At which strain along [111] under uniaxial stress does the maximum zone-centre phonon frequency without LO shift of GaN (zinc blende) come to 511 cm⁻¹, within 1 cm⁻¹? We answer this with PBE calculations in VASP 6.6.1. We can run the calculation at -1.5, 0, +1.5 and +3 %, and at no other setting.

First run: at 0 %, the value is 513 cm⁻¹. Too high. A single run cannot show the direction. The next run is at +3 %. It yields 507 cm⁻¹. From the last two runs, a straight line gives about +1.0 %. We take +1.5 %, the nearest setting. It returns 510 cm⁻¹. This matches the target of 511 cm⁻¹ within the tolerance. The search ends after three runs.